# Selecting one of the crystals of space group Fm-3m by its maximum zone-centre phonon frequency without LO shift

I looked for a crystal among 12 crystals of space group Fm-3m with a maximum zone-centre phonon frequency without LO shift of 364.10 cm⁻¹, within 30.00 cm⁻¹, calculating the maximum zone-centre phonon frequency without LO shift for one candidate at a time with PBE in the unnamed plane-wave code.

Earlier calculations provide the mean nearest-neighbour distance for each candidate, as listed in the following table.

| candidate | mean nearest-neighbour distance (Å) |
|---|---|
| Ba2SbPO6 | 2.051 |
| SrSn2PbO6 | 2.228 |
| Cs2GaCuI6 | 3.116 |
| Cs2NaMoF6 | 2.337 |
| Sr2HfSnO6 | 2.232 |
| Cs2AlCuI6 | 3.095 |
| Cs2InCuI6 | 3.142 |
| Au7Pd | 2.919 |
| Ca2LiOsO6 | 2.060 |
| ZrTiPb2O6 | 2.169 |
| AlFe3 | 2.486 |
| NiAu7 | 2.894 |

To choose among the candidates, I relied on earlier results for crystals of space group Fm-3m: in these, the maximum zone-centre phonon frequency without LO shift is mostly lower where the mean nearest-neighbour distance is larger. The maximum zone-centre phonon frequency without LO shift of Au7Pd, the first candidate, is 151.59 cm⁻¹. Because this is too low, I picked AlFe3 next, with a smaller mean nearest-neighbour distance (2.486 Å). The calculation yields 351.34 cm⁻¹. This crystal is therefore the one I was looking for.